The task was to set the biaxial strain in the (0001) plane so that LuMnIn2Ni4 (R-3m) had a maximum atomic spin moment of 3.578 μB, within 0.004 μB. Calculations with PBE in VASP answered it. We could run the calculations at -0.8, 0, +0.8 and +1.6 % and at no other settings.

At 0 %, the first run gave 3.608 μB. That was too high. One run did not show which way to go, so we tried -0.8 %. It gave 3.579 μB. That fell within the tolerance. No further run was needed.